My target is an electron affinity of 0.74 eV for C (P6_3/mmc), with a tolerance of 0.01 eV. I vary the thickness of a hydrogen-capped film with (0001) faces and calculate each setting with PBEsol in VASP 6.6.1. My runs are restricted to 6.2, 8.3, 10.4 and 12.5 Å.

My first calculation was at 10.4 Å. The result is 0.77 eV. The result lies above the target. To find out which way to go, I added a run at 12.5 Å, with a result of 0.75 eV. Since this is within the tolerance, no further runs were needed.